The target is a volume per atom of 21.80 Å³ for MgZn2HgS4 (P3m1), within 0.07 Å³. To find the biaxial strain in the (0001) plane that gives it, runs with PET-OMat-S in UPET were made. Calculations can only be run at -2.4, -1.2, 0, +1.2 and +2.4 %.

With the first setting, +1.2 %, the value is 22.90 Å³.

It is known that stretching a crystal usually gives it more volume. As the current value is too high, the next setting is -1.2 %, and it gives 22.20 Å³.

Drawing a straight line through the last two results puts the target near -2.6 %, so the next run is at -2.4 %. It gives 21.84 Å³.

With this, the search is complete after three runs.